Selecting a crystal with a prescribed band gap from crystals of four elements

Which of 11 crystals of four elements has a band gap of 0.8 eV, within 0.1 eV? The band gap is calculated with rSCAN in GPAW for one candidate at a time. The structures were taken from an earlier relaxation with PBE.

The candidates and their known mean atomic mass are listed in the table below.

| candidate | structure | mean atomic mass (u) |
|---|---|---|
| AlCuSiSe4 | I-4 | 62.1 |
| K2TaNbO6 | Fm-3m | 44.8 |
| YGa6InN8 | P-42m | 45.9 |
| Ga5Sb2AsP2 | P1 | 72.9 |
| SiGeSn2O8 | I-4 | 38.8 |
| TiTa2Si4Ge2 | C222 | 74.2 |
| MgZn4SnO6 | Cm | 41.7 |
| ZrTiSi2Ge2 | F222 | 56.8 |
| RbNaTiF6 | F-43m | 30.0 |
| AlGa2InO6 | R3 | 37.7 |
| Zn3Cd3Te2C2 | Cmm2 | 81.3 |

For crystals of four elements, earlier results indicate that the mean atomic mass and the band gap mostly move in opposite directions: a higher mean atomic mass tends to accompany a smaller value of band gap. The choice of candidates follows this.

For AlGa2InO6, the first candidate, the calculation gives 3.0 eV. Too high a value calls for a higher mean atomic mass, so AlCuSiSe4 (62.1 u) follows. It gives 2.1 eV. To bring the value down, the next candidate is TiTa2Si4Ge2, with a higher mean atomic mass of 74.2 u. Its result is 0.0 eV. A linear estimate from the last two results puts the target near a mean atomic mass of 69.6 u. The nearest remaining candidate is Ga5Sb2AsP2 (72.9 u), which yields 0.8 eV. The crystal therefore meets the requirement, and no further candidate is examined.